We search for the share of Al replaced by Hg that brings the lattice parameter c of AlCu (C2/m) to 6.9172 Å, allowing 0.0030 Å, using HSE06 in the unnamed plane-wave code. Runs are possible only at 0, 5, 10 and 20 %, so the answer is limited to these settings.

The search begins at 20 %, which gives 6.9545 Å.

Run one was made at the edge of the available settings. Its value was too high, which leaves settings on one side only. Setting 5 % comes next and gives 6.9076 Å.

A linear estimate from the last two runs puts the target near 8.1 %. We run at 10 %, the closest available setting, and obtain 6.9179 Å.

That meets the target of 6.9172 Å within the tolerance. The search ends after three runs.